### Which of the crystals that contain silicon has the wanted bulk modulus?

Using the unnamed code with PBE, candidates from 13 crystals that contain silicon are calculated one by one until the bulk modulus matches 42.31 GPa within 6.00 GPa. Before starting, look at the volume per atom of the candidates, which earlier calculations provide:

| candidate | structure | volume per atom (Å³) |
|---|---|---|
| Si4GeC5 | P3m1 | 10.8 |
| Si3C | P-4m2 | 14.9 |
| SnSiO4 | P-42_1m | 10.2 |
| BaZn4Si3 | P4/mmm | 19.3 |
| SiSn3 | P-4m2 | 32.1 |
| Si2Pb | P3m1 | 27.0 |
| CoSi2 | I4/mmm | 12.0 |
| ZrHfSiGeO8 | Pmmm | 11.1 |
| Cu2SiO3 | Cmc2_1 | 12.6 |
| Si14GePb | P-42m | 21.6 |
| TiVSi2 | Pmmm | 13.8 |
| Co4SiGe3 | R3 | 12.1 |
| VSi2 | P6_222 | 12.8 |

The choice is guided by earlier results for crystals that contain silicon, where a lower bulk modulus is mostly found together with a larger volume per atom.

The search begins with Cu2SiO3, whose bulk modulus is 54.99 GPa. Since the result is too high, we pick a crystal with a larger volume per atom, namely TiVSi2 (13.8 Å³), and get 147.02 GPa. Contrary to the rule of thumb, the result for TiVSi2 lies further from the target, which shows that volume per atom is not all that matters. We carry on. With the value above the target, Si2Pb is chosen for its larger volume per atom of 27.0 Å³. It yields 51.11 GPa. The result is too high, so the search moves to a larger volume per atom. For SiSn3, with 32.1 Å³, the value is 43.58 GPa. That is within the tolerance, so this crystal is the answer, found after four runs.